We want the biaxial strain in the (001) plane that brings the volume per atom of LiPd (CsCl type) to 12.659 Å³, give or take 0.010 Å³. Calculations with PBEsol, run in VASP 6.6.1, are used to find it. For reference, the available settings are -1, 0, +1 and +2 %, and no others.

A first calculation at 0 % comes out at 12.692 Å³.

-1 % was chosen next because stretching a crystal usually gives it more volume and the last value was too high. It comes out at 12.631 Å³.

Neither -1 % nor 0 % is close enough, although 12.659 Å³ lies between their results and no setting exists in between. The nearer of the two is -1 %, at 12.631 Å³. A linear estimate gives roughly -0.5 % for the target.